Controlling the mean nearest-neighbour distance of Mo2Se3S (P-3m1) with the biaxial strain in the (0001) plane: a worked exercise

Problem: at which biaxial strain in the (0001) plane does the mean nearest-neighbour distance of Mo2Se3S (P-3m1) reach 2.4805 Å, within 0.0010 Å? We answer this with calculations using r2SCAN+D3(BJ) in VASP. The allowed settings are -1.5, -0.75, 0, +0.75 and +1.5 %, and no others.

A first calculation at 0 % yields 2.4861 Å. Physics helps here: stretching a crystal usually moves its atoms apart. The current value is too high. So we move to -1.5 %. Its result is 2.4754 Å. A straight line through the last two runs reaches the target at about -0.79 %. The nearest available setting is -0.75 %. It gives 2.4804 Å. The result agrees with the target 2.4805 Å within the tolerance. We stop after three runs.